Goal: find which of 11 crystals of space group R-3m has an elastic constant C11 of 243 GPa, within 8 GPa. We calculate the elastic constant C11 one candidate at a time with MACE-MPA-0 in MACE 0.3.16. The mean nearest-neighbour distances of the candidates come from earlier calculations and are listed below.

| candidate | mean nearest-neighbour distance (Å) |
|---|---|
| GePb4 | 2.86 |
| BeSnSe2 | 2.63 |
| Ti4VN5 | 2.10 |
| Ni3Cu3Sn2 | 2.59 |
| MgAl | 2.97 |
| HgPbSe2 | 2.97 |
| AgAsS2 | 2.65 |
| Eu2Al3In | 3.08 |
| FeNi4Au2 | 2.56 |
| CaAg4Bi2 | 2.98 |
| CoCu3 | 2.53 |

For crystals of space group R-3m, earlier results link a larger mean nearest-neighbour distance to a lower elastic constant C11 in most cases. That guides which candidate comes next.

We begin the search at HgPbSe2, which yields 60 GPa.

Below target, so a smaller mean nearest-neighbour distance is next: CoCu3 (2.53 Å) gives 247 GPa.

That settles it. This crystal is the one sought, found after two runs.